**Which biaxial strain in the (001) plane gives Si4GeSnC4 (Imm2) the wanted strain normal to the plane**

At which biaxial strain in the (001) plane does the strain normal to the plane of Si4GeSnC4 (Imm2) come to 2.7 %, within 0.3 %? This was answered with PET-OMat-S calculations in UPET 0.3.1. Runs were possible only at -3, -1.5, +1.5 and +3 %.

The search started at +1.5 %, which gave -1.3 %.

It is known that a crystal that is stretched in a plane usually gets thinner across it. Because the current value was too low, -3 % was chosen next. It gave 2.7 %. The result fell inside the tolerance, so no further runs were made. The search took two runs.